Biaxial strain in the (0001) plane required for a chosen band gap in MoTeS (R3m)

The aim is to find the biaxial strain in the (0001) plane at which MoTeS (R3m) has a band gap of 1.326 eV to within 0.030 eV, using PBE0 in PySCF. All structures were relaxed with PBE+D3(BJ) before these calculations. The settings open to us are limited to -3, -1.5, 0, +1.5 and +3 %.

The first run, at 0 %, gives 1.422 eV. Too high, but a single run gives no direction, so we added a run at +1.5 %. It gives 1.390 eV. From the last two runs, a linear estimate gives roughly +4.5 %. The run at +3 %, the closest available, yields 1.254 eV. No setting meets the tolerance. The target of 1.326 eV lies between the results for the neighbouring settings +1.5 % and +3 %, but neither is close enough. The closer is +1.5 %, at 1.390 eV. A straight line between the two results reaches the target at about +2.2 %.